**Search over biaxial strain in the (001) plane for a target mean nearest-neighbour distance of Cd5Se4S (R3m)**

The aim was to find the biaxial strain in the (001) plane at which the mean nearest-neighbour distance of Cd5Se4S (R3m) reached 2.5986 Å, within 0.0007 Å. This was determined by calculations with Stillinger-Weber in LAMMPS. Runs were possible only at the following settings: 0, +1, +2 and +3 %.

Starting at 0 %, the calculation gave a value of 2.5883 Å. The current value was too low, and because stretching a crystal usually moves its atoms apart, the search turned to the side this implied. At +1 % the result was 2.5988 Å. The value was within the tolerance, so the search concluded after two runs. Interpolating between the runs, the setting for precisely 2.5986 Å was estimated at about +0.98 %.